Search over biaxial strain in its plane for a target electron affinity in MoO3 (single layer)

This search aimed to find the biaxial strain in its plane that brings the electron affinity of MoO3 (single layer) to 6.19 eV, within 0.01 eV. All runs used HSE06@PBE in GPAW. Before these calculations, all structures had already been relaxed with PBEsol. The possible settings were 0, +0.75, +1.5 and +2.25 %, and runs were restricted to these.

The first run, at 0 %, gave 6.34 eV.

After the first run at the end of the range gave too high a value, the only settings left were on one side of it. We ran +1.5 % next. The result was 6.19 eV.

It lay within the tolerance, and the search stopped there.